Which of 13 crystals that contain aluminium has a basal-plane lattice thermal conductivity at 300 K of 20.9 W/(m K), within 2.0 W/(m K)? To answer this, we calculated the basal-plane lattice thermal conductivity at 300 K of the candidates one at a time, with PBEsol in the unnamed code. Earlier calculations have already given the Debye temperature for every candidate, and these values are collected in the following table.

| candidate | elastic Debye temperature (K) |
|---|---|
| AlGa2InSb4 (P3m1) | 231 |
| Al2Ga4Sb3P3 (P3m1) | 322 |
| AlGa2In2Sb5 (R3m) | 225 |
| GaAlAs2 (P3m1) | 349 |
| AlGa4P5 (I-4m2) | 447 |
| ScAl5N6 (P3m1) | 767 |
| GaAlAs2 (P-4m2) | 353 |
| Al2GaIn2Sb5 (R3m) | 231 |
| Al2GaSbAs2 (P3m1) | 319 |
| Al4GaAs5 (I-4) | 369 |
| AlGa2SbAs2 (P3m1) | 301 |
| AlGa5As2P4 (P3m1) | 395 |
| Al3GaInSb5 (R3m) | 254 |

Earlier results for crystals that contain aluminium show that those with a higher Debye temperature mostly also have a higher basal-plane lattice thermal conductivity at 300 K, and this was used to guide the choice of candidates.

Our starting point was AlGa2In2Sb5, for which the calculation gave 11.4 W/(m K). The result was too low. We therefore chose a candidate with a higher Debye temperature, Al3GaInSb5 with 254 K, and obtained 15.2 W/(m K). Since the value lay below the target, the next candidate was AlGa2SbAs2, which has a higher Debye temperature of 301 K, and its calculation returned 22.1 W/(m K). With this result the sought crystal had been found, and no further candidates were examined.